Among 12 crystals that contain silicon, we look for one whose mean nearest-neighbour distance comes to 2.70 Å, with a tolerance of 0.01 Å. We compute the mean nearest-neighbour distance candidate by candidate, using r2SCAN+SOC in the unnamed code. We already know the mean atomic mass of all candidates, as the following table shows.

```
candidate              mean atomic mass (u)
ZnSiSbAs (I2_12_12_1)                    73
Si11Ge (P3m1)                            32
WMoSi2Ge2 (Amm2)                         80
Si5Sn3 (Pmm2)                            62
Si4Sn (C2/m)                             46
TiRu2Si (Heusler)                        70
TaSiSb (P4/nmm)                         110
W3Si4 (I4/mmm)                           95
WSiN2 (P3m1)                             60
MoSiGe (I4mm)                            66
TaSi2 (P6_222)                           79
CoNiSi2 (Pmc2_1)                         43
```

Earlier results for crystals that contain silicon show that those with a higher mean atomic mass mostly have a larger mean nearest-neighbour distance. I use this to guide the choice.

1. Our first calculation treats CoNiSi2 and gives a mean nearest-neighbour distance of 2.26 Å.
2. This is below the target, so we pick a crystal with a higher mean atomic mass next: WMoSi2Ge2, with a mean atomic mass of 80 u. It gives 2.62 Å.
3. From a linear estimate based on the last two results, we expect the target near a mean atomic mass of 88 u. The nearest remaining candidate is W3Si4, at 95 u, which yields 2.57 Å.
4. Against the rule of thumb, W3Si4 takes us further from the target. The mean atomic mass alone does not decide the outcome, and we go on. Because the result is too low, we move to a higher mean atomic mass and choose TaSiSb (110 u). Its result is 2.70 Å.

That is close enough to 2.70 Å, and the search ends with this crystal.